The maximum zone-centre phonon frequency without LO shift of crystals that contain tin and the search for a target value

We look among 13 crystals that contain tin for one with a maximum zone-centre phonon frequency without LO shift of 725 cm⁻¹, within 20 cm⁻¹. The maximum zone-centre phonon frequency without LO shift is calculated with MACE-MPA-0 in MACE, one candidate after another.

Before the search begins, the mean atomic mass is known for all candidates. The values are listed below.

| candidate | mean atomic mass (u) |
|---|---|
| NiCuAg4Sn2 (Pmm2) | 98.9 |
| GeSnO3 (Amm2) | 47.9 |
| GeSn (wurtzite) | 95.7 |
| SnCN2 (R-3m) | 39.7 |
| Ni3Ag3Sn2 (Pmm2) | 92.1 |
| Hf4SnO10 (C2/m) | 66.2 |
| Sc2Sn2O7 (Fd-3m) | 39.9 |
| Ag3Pd3Sn2 (P-6m2) | 110.0 |
| Ga4SnO8 (C2/m) | 40.4 |
| Ti2Sn3O10 (P4_2/mnm) | 40.8 |
| ZrGe2Sn (P-4m2) | 88.8 |
| Sn5Te2Se3 (R-3m) | 108.6 |
| Cu2AgSn (Pmm2) | 88.4 |

Among crystals that contain tin, a higher mean atomic mass mostly goes with a lower maximum zone-centre phonon frequency without LO shift, as earlier results show. This tells us which candidates to try first.

We begin with GeSnO3, whose maximum zone-centre phonon frequency without LO shift comes out at 670 cm⁻¹. Too low. Following the rule of thumb, we move to a lower mean atomic mass and calculate Ti2Sn3O10 (40.8 u), which gives 731 cm⁻¹. With this value inside the tolerance, the search is complete after two runs, and this crystal is the one sought.